Biaxial strain in the (001) plane required for a target mean nearest-neighbour distance in ZrTiO4 (Pmma)

The question addressed is at which biaxial strain in the (001) plane the mean nearest-neighbour distance of ZrTiO4 (Pmma) comes to 1.9572 Å, within 0.0030 Å. It is answered with AM05 calculations in SIESTA. Calculations can be carried out at -4.5, -3, -1.5 and 0 % and at no other settings.

A first run is made at 0 % and gives 1.9832 Å. Because stretching a crystal usually moves its atoms apart, and the value so far is too high, the search was moved to −3 %. A value of 1.9673 Å was found. The last two runs, joined by a straight line, point to about −4.9 %. The nearest setting that can be used is −4.5 %, where 1.9510 Å is found. The search ends without a setting being found. The results for −4.5 % and −3 %, which are neighbours among the available settings, enclose 1.9572 Å, yet both lie outside the tolerance. −4.5 % comes closest, at 1.9510 Å. By linear interpolation, 1.9572 Å would be reached at about −3.9 %.

All runs described above are listed below in the order in which they were made.

| strain (%) | mean nearest-neighbour distance (Å) |
|---|---|
| 0 | 1.9832 |
| −3 | 1.9673 |
| −4.5 | 1.9510 |